Selecting from crystals of space group I-4 that contain selenium by band gap

Task: among 15 crystals of space group I-4 that contain selenium, find one whose band gap is 2.31 eV, within 0.09 eV. The band gap comes from r2SCAN calculations in the unnamed code, done one at a time. Earlier calculations give the formation energy for each candidate, as listed below.

```
candidate    formation energy (eV/atom)
ZnSiPbSe4                       -0.5250
Zn4BeSe5                        -0.8585
LiAl2AgSe4                      -1.0067
AlGaHgSe4                       -0.7160
GaAuSiSe4                       -0.4429
GaInAg2Se4                      -0.5382
AlGaAg2Se4                      -0.6408
InCu2BSe4                       -0.3448
AlAgSiSe4                       -0.6417
Al4SeC2S                        -0.6722
ZnCu2GeSe4                      -0.4386
ZnAu2SiSe4                      -0.3037
Mg4BeSe5                        -1.3351
ZnSnPbSe4                       -0.4922
CuAgHgSnSe4                     -0.3151
```

In crystals of space group I-4 that contain selenium, as earlier results show, the band gap mostly falls as the formation energy rises: a higher formation energy goes with a smaller band gap. This guides the search.

The first candidate is AlGaHgSe4. Its band gap comes out as 1.79 eV.

Too low. The search moves to a lower formation energy and takes Zn4BeSe5 (-0.8585 eV/atom). Its result is 2.35 eV.

This is the crystal the search was aiming for.